## A search among crystals of three elements for a given elastic constant C33

To identify which of 12 crystals of three elements has an elastic constant C33 of 85.2 GPa, within 10.0 GPa, candidates are calculated singly with PW91 in SIESTA. The volume per atom of each candidate is known from earlier calculations and is listed below.

```
candidate,structure,volume per atom (Å³)
Y2InN3,P-3m1,14.25
KCaI3,P4/mbm,44.71
KBiTe2,R-3m,37.84
MgSiN2,I-42d,10.92
MgSiAs2,I-42d,24.48
LuIn2Si,P4/mmm,22.17
LuGaIn2,P4/mmm,22.71
Si2PbC3,P3m1,13.24
Na3BrCl2,P-6m2,24.52
KAgCl2,P-3m1,26.48
Al3P2N,I-4m2,17.05
K10IN3,P-6m2,36.92
```

In earlier results for crystals of three elements, the elastic constant C33 is mostly lower when the volume per atom is larger. This relation is used to select the next candidate.

The first candidate is Si2PbC3, with a calculated elastic constant C33 of 363.1 GPa. With the result too high, the search turns to a larger volume per atom. KBiTe2, with 37.84 Å³, gives 42.9 GPa. Linear estimation from the last two results places the target near a volume per atom of 34.59 Å³. The closest remaining candidate is K10IN3, at 36.92 Å³, which gives 29.7 GPa. With K10IN3, the result moved away from the target instead of toward it. The volume per atom evidently does not account for everything, and the search continues. With the result too low, the search turns to a smaller volume per atom. Na3BrCl2, with 24.52 Å³, gives 56.2 GPa. This is below the target, so the next candidate has a smaller volume per atom: LuIn2Si, with a volume per atom of 22.17 Å³. It gives 84.5 GPa. The result agrees with the target of 85.2 GPa within the tolerance. The search ends with this crystal.